We searched 12 crystals that contain sulfur for one with an effective hole mass of 0.431 mₑ, within 0.030 mₑ, computing the effective hole mass of each candidate in turn with PBEsol+D3(BJ) in SIESTA.

The table below lists the minimum direct gap of each candidate, as known from earlier calculations.

```
candidate   structure  minimum direct gap (eV)
Al2SeS             Cm                     1.49
Zn5Se2S3          R3m                     1.82
MgS         rock salt                     4.01
In2SeS          P-3m1                     0.58
Mg3BeHg3S7        R3m                     0.73
Zn7Se3S4          R3m                     1.68
Mg5SeS4         I-4m2                     3.10
Cd3HgSe2S2       Pmm2                     0.46
ZnS          wurtzite                     2.54
In4Se3S          P3m1                     0.45
Li4SO           P-43m                     2.98
ZnHgS2             Cm                     0.71
```

Among crystals that contain sulfur, a larger minimum direct gap has mostly gone with a larger effective hole mass in earlier results, and this guides which candidate to try.

Starting with In2SeS, we obtain 0.168 mₑ.

Since the result is too low, we chose Al2SeS, whose minimum direct gap is larger at 1.49 eV, and obtained 0.433 mₑ.

The target, 0.431 mₑ, is thus matched within the tolerance, and the search ends with this crystal after two runs.